The search covers 12 crystals of four elements for a maximum zone-centre phonon frequency without LO shift of 610.5 cm⁻¹ ± 30.0 cm⁻¹. Each candidate is calculated separately with SevenNet-l3i5+D3(BJ) in SevenNet 0.13.0. For each candidate, the bulk modulus is available from earlier calculations. The values are as follows.

```
candidate    structure  bulk modulus (GPa)
InBiPCl            R3m               37.37
Li2TaOF5          P3_1               56.02
GaIn3Te2Se2       P3m1               23.23
AlCuNCl           P3m1              128.35
KYI2F2             R3m               30.08
TaBi2SbO8         P2/c              113.72
La2ScAlO6          R-3              172.21
Cr2CuAgO4         C2/m              138.78
LaAgSeO           P3m1               65.43
Al5SbAs2P2        Imm2               72.16
SrHf2PbO6        Fm-3m              169.80
TaNbBi2O8         P2/c              124.79
```

In earlier results for crystals of four elements, the bulk modulus and the maximum zone-centre phonon frequency without LO shift mostly rise together. A candidate with a higher bulk modulus is therefore expected to have a higher maximum zone-centre phonon frequency without LO shift.

1. The search starts with La2ScAlO6: maximum zone-centre phonon frequency without LO shift is 717.5 cm⁻¹.
2. The value is too high. Cr2CuAgO4, whose bulk modulus is lower at 138.78 GPa, gives 617.2 cm⁻¹.

Cr2CuAgO4 meets the target with 617.2 cm⁻¹, after two runs.